Among 11 crystals that contain beryllium, we look for one whose minimum optical phonon frequency comes to 149 cm⁻¹, with a tolerance of 10 cm⁻¹. We compute the minimum optical phonon frequency candidate by candidate, using PET-OMat-S in UPET. Earlier calculations supply the bulk modulus for all candidates, and I list them here.

| candidate | structure | bulk modulus (GPa) |
|---|---|---|
| Be2CdHgTe4 | P3m1 | 42.09 |
| Mg3BeO4 | I-42m | 130.75 |
| Be2CdHgSe4 | P3m1 | 52.99 |
| ZnBeS2 | P-4m2 | 79.82 |
| Li2BeSnS4 | I-4 | 42.96 |
| BeHgS2 | P3m1 | 62.80 |
| BeCd2Se2S | Imm2 | 54.34 |
| Be2Cd3TeS4 | I-4m2 | 60.55 |
| Zn2BeSeS2 | P3m1 | 68.74 |
| BeCdHgSe3 | P3m1 | 48.85 |
| BeFeNiSi | F-43m | 222.62 |

Among crystals that contain beryllium, a higher bulk modulus mostly goes with a higher minimum optical phonon frequency, according to earlier results. This guides which candidate I pick next.

Our first calculation treats Be2CdHgTe4 and gives a minimum optical phonon frequency of 22 cm⁻¹.

Because the result is too low, we move to a higher bulk modulus and choose ZnBeS2 (79.82 GPa). Its result is 145 cm⁻¹.

That is close enough to 149 cm⁻¹, and the search ends with this crystal.